We determine at what strain along [001] under uniaxial stress the mean nearest-neighbour distance of Si5C (I-4m2) comes to 2.1575 Å within a tolerance of 0.0004 Å. The calculations are carried out with PET-MAD-S 1.6 in UPET. Only the settings -2, -1, 0, +1 and +2 % are admissible in the runs, which means that the search proceeds over these values alone.

The search opens with a run at -1 %, which gives 2.1593 Å. As the current result is too high and stretching a crystal usually moves its atoms apart, the search continues on the side this indicates, with -2 %. That run gives 2.1574 Å. With this value inside the tolerance, the search is complete after two runs.